# Which of the crystals that contain germanium reaches a target density

Which of 9 crystals that contain germanium has a density of 6.547 g/cm³, within 0.100 g/cm³? We calculate the density candidate by candidate with MACE-MPA-0 in MACE 0.3.16. Each candidate comes with a known mean atomic mass, as listed here:

```
candidate    structure  mean atomic mass (u)
SiGe5Sn2          P3m1                    79
ZnGeO2          Cmc2_1                    43
Zr2HfGeO8          I-4                    47
ZnNi12Ge3        Im-3m                    62
HfTiGe2O6         Pmm2                    47
RbKAl2Ge2O8         P3                    32
Ge3PbTe2Se2       C2/m                   105
Mg2Ge2As3P          C2                    56
Si5Ge            P-6m2                    36
```

The choice follows a trend seen in earlier results for crystals that contain germanium. Those with a higher mean atomic mass mostly also have a higher density.

1. For Mg2Ge2As3P, the first candidate, we obtain a density of 3.779 g/cm³.
2. The result lies below the target. We move to a higher mean atomic mass and choose SiGe5Sn2 (79 u), which yields 5.072 g/cm³.
3. From a linear estimate through the last two points, the target lies at a mean atomic mass of about 105 u. Ge3PbTe2Se2, at 105 u, comes closest and returns 6.478 g/cm³.

That is within the tolerance, so the search has found its crystal.